We want the biaxial strain in the (001) plane at which MgAg (CsCl type) has a mean nearest-neighbour distance of 2.867 Å, give or take 0.002 Å. I used PET-MAD-S 1.6 in UPET to find it. At the moment the only settings I can compute are 0, +1.5, +3 and +4.5 %.

At 0 %, the first result is 2.858 Å.

The current value is too low. The relevant fact here is that stretching a crystal usually moves its atoms apart. Following it, the next setting is +3 %. That run gives 2.881 Å.

From the last two runs, a linear estimate gives about +1.2 %. The closest available choice is +1.5 %. The result there is 2.868 Å.

That result meets the target within the tolerance. No further runs are needed.

I have put every run in the table below, in order.

| strain (%) | mean nearest-neighbour distance (Å) |
|---|---|
| 0 | 2.858 |
| 3 | 2.881 |
| 1.5 | 2.868 |